For InCuPCl (I2_12_12_1), the biaxial strain in the (001) plane is sought at which the mean nearest-neighbour distance equals 2.338 Å within a tolerance of 0.001 Å. The mean nearest-neighbour distance is calculated with PBEsol using Quantum ESPRESSO. Calculations are available only at -1, 0, +1 and +2 %.

Starting at +2 %, the calculation gives 2.353 Å. So far the result is too high. It is known that stretching a crystal usually moves its atoms apart. The search therefore moves to 0 %, and the result there is 2.338 Å. This satisfies the tolerance. The search therefore ends, having required two runs in total.